For Ti3VO8 (C2/m), the share of Ti replaced by Hf is varied until the maximum atomic spin moment reaches 0.726 μB within 0.007 μB. All runs use PBEsol in the unnamed code. The workflow accepts 0, 33.3, 66.7 and 100 % as settings and no others.

A first calculation at 100 % gives 0.804 μB. With the first run at an end of the range and its value too high, only one direction is left to explore. The workflow continues with 33.3 %: 0.725 μB. This is within the tolerance of the target, and the search ends after two runs. Interpolation between the runs places the exact value of 0.726 μB at about 34.1 %.